It is to be found which of 10 crystals of space group P6_3mc reaches a maximum zone-centre phonon frequency without LO shift of 310.54 cm⁻¹ to within 30.00 cm⁻¹. For this, r2SCAN calculations in the unnamed plane-wave code are run on one candidate at a time. The following table lists the mean nearest-neighbour distance of the candidates, taken from earlier calculations.

```
candidate	mean nearest-neighbour distance (Å)
SnC	2.18
HgS	2.57
CaAlAsO	2.08
Al2InN3	1.92
ZnO	1.97
GeSnO4	1.75
MgAuSn	2.75
CuS	2.24
Al2BN3	1.72
HfGeO4	1.76
```

Earlier results for crystals of space group P6_3mc show that those with a larger mean nearest-neighbour distance mostly have a lower maximum zone-centre phonon frequency without LO shift. This trend is used to guide the choice of candidates.

1. A first calculation was made for GeSnO4, giving 1050.47 cm⁻¹.
2. That is too high, so the next candidate should have a larger mean nearest-neighbour distance: HgS, with a mean nearest-neighbour distance of 2.57 Å. It gives 283.34 cm⁻¹.

With this result, the crystal sought is identified, and the search is stopped.